The target is a work function of 5.2 eV, within 0.1 eV, among 13 films that contain potassium. Each candidate's work function is calculated in turn with PBEsol in the unnamed code.

Below is the mean nearest-neighbour distance of each candidate, taken from earlier calculations.

```
candidate          crystal structure                     film  mean nearest-neighbour distance (Å)
K5Ba2Sb3(100)                      –    9 Å, K at the surface                               3.4893
RbKSbCl6(111)                      –   12 Å, K at the surface                               2.7046
KFe2As2(101)                  I4/mmm                    3.6 Å                               2.5049
K11Ba6Na4Sb9(100)                  –   9 Å, Na at the surface                               3.4357
Rb4K11Ba6Sb9(100)                  –   9 Å, Rb at the surface                               3.5032
KNi2Se2(100)                  I4/mmm                    7.7 Å                               2.4955
K2RhF6(10-10)                      –   10 Å, K at the surface                               2.0958
KHg2(100)                       Imma                   10.2 Å                               3.1567
RbKRhF6(10-10)                     –  10 Å, Rb at the surface                               2.1101
KNaRhF6(10-10)                     –  10 Å, Na at the surface                               2.0467
KMnCoAs2(100)                  I-4m2                    3.8 Å                               2.4795
CsKNF(100)                         –    7 Å, K at the surface                               2.2971
CsKRhF6(10-10)                     –  10 Å, Cs at the surface                               2.1225
```

The choice of candidates rests on earlier results for films that contain potassium: those with a larger mean nearest-neighbour distance mostly have a smaller work function.

The search begins with KHg2(100), whose work function is 3.0 eV. The value is too low, so a smaller mean nearest-neighbour distance is needed. CsKNF(100), at 2.2971 Å, gives 1.2 eV. Contrary to expectation from mean nearest-neighbour distance, the result for CsKNF(100) lies further from the target. The search continues with another candidate. Since the value is too low, the next choice is KNaRhF6(10-10), whose mean nearest-neighbour distance is smaller at 2.0467 Å. The result is 6.2 eV. A linear estimate through the last two results puts the mean nearest-neighbour distance at about 2.0968 Å. The nearest remaining crystal, K2RhF6(10-10) at 2.0958 Å, gives 5.3 eV. This is the crystal in question. The search is finished after four runs.